Choice of share of Cl replaced by Br for a required electronic permittivity in AgCl (rock salt)

This memo tracks a search on AgCl (rock salt). The share of Cl replaced by Br is varied until the electronic permittivity is 4.7 within 0.1. All runs use r2SCAN in the unnamed plane-wave code. The run grid is fixed at 0, 25, 50, 75 and 100 %. Points between these settings cannot be run.

First run, at 75 %: 5.0.
Above target. We try 50 % to learn which way to move. It gives 4.9.
The step was too small. Going further, to 0 %, gives 4.5.
A linear estimate puts the target near 25 %. The run at 25 %, the nearest available, gives 4.7.
This is within the tolerance. The search ends after four runs.